Finding a prescribed volume per atom within crystals that contain gallium

Using PBEsol in VASP, we calculate the volume per atom of one candidate after another from 13 crystals that contain gallium until one comes within 0.60 Å³ of 10.59 Å³.

The candidates, with their known mean atomic mass, are listed in the following table.

| candidate | structure | mean atomic mass (u) |
|---|---|---|
| Al2Ga3InAs2N4 | P1 | 48.7 |
| Y3Al2GaN6 | P3m1 | 39.5 |
| GaBiN2 | R-3m | 76.7 |
| CsGaO2 | Fd-3m | 58.7 |
| AlGa2InO6 | P-3m1 | 37.7 |
| GaIn2As2P | Imm2 | 80.0 |
| Ga5SbAs4 | Cm | 77.0 |
| Al2Ga4PN5 | P1 | 36.2 |
| BaGa2H2 | P-3m1 | 55.8 |
| Ga5InSb3P3 | Pm | 76.8 |
| Sc2AlGa3 | R-3m | 54.3 |
| Al2Ga3N5 | Imm2 | 33.3 |
| YSc4GaN6 | P2/m | 35.2 |

Since earlier results for crystals that contain gallium show the volume per atom mostly to be larger when the mean atomic mass is higher, the candidates are chosen with this in mind.

We start with Ga5InSb3P3. Its volume per atom is 24.92 Å³.

As the result lies above the target, the next choice is Al2Ga3N5, with a lower mean atomic mass of 33.3 u. It gives 11.00 Å³.

That matches the target, 10.59 Å³, and the search ends here.